### Search over the share of Rb replaced by Cs for a target lattice parameter a of Rb3AuGe4 (Pmmn)

Calculations with PBEsol in VASP 6.6.1 are used to find the share of Rb replaced by Cs at which Rb3AuGe4 (Pmmn) has a lattice parameter a of 7.115 Å, to within 0.005 Å. Calculations are available for 0, 16.7, 50, 83.3 and 100 % only.

A first run at 16.7 % gives 6.948 Å. The value falls short of the target, but the direction of change cannot be told from a single run. A further run at 0 % gives 6.818 Å. A straight line through the last two runs reaches the target at about 38 %. The nearest available setting, 50 %, gives 6.981 Å. Linear estimation from the last two results gives about 91 %. At 83.3 %, the nearest setting available, 7.100 Å is obtained. Since the last step fell short, the setting is moved further in the same direction, to 100 %. This yields 7.112 Å. The target of 7.115 Å is met within the tolerance, and the search is stopped.